I looked for the biaxial strain in the (001) plane that brings the minimum direct gap of SiGeSn2O8 (Imm2) to 1.45 eV, within 0.01 eV, using PBE in VASP 6.6.1 and trying one setting after another. I should add that I can only run the calculations at -3.6, -2.4, -1.2 and 0 % and at nothing in between.

The first run, at 0 %, gave 1.38 eV. Since the starting run sat at the extreme end of the range and its result was already too low, the search could only move the other way. I tried -1.2 % next and got 1.45 eV. This run, at -1.2 %, gave 1.45 eV, which is close enough to 1.45 eV, and so two runs were enough.